## Controlling the volume per atom of TiB2 (P6/mmm) through the biaxial strain in the (0001) plane

The question addressed here was at which biaxial strain in the (0001) plane the volume per atom of TiB2 (P6/mmm) would equal 8.17 Å³ to within 0.03 Å³. It was answered with PBEsol calculations in the unnamed plane-wave code. The grid of settings comprised -4.5, -3, -1.5 and 0 % only.

The initial setting was 0 %, giving 8.37 Å³.

The value obtained so far was too high. Since stretching a crystal usually gives it more volume, the next run used -1.5 %, which gave 8.18 Å³.

This was within the tolerance, and the search ended.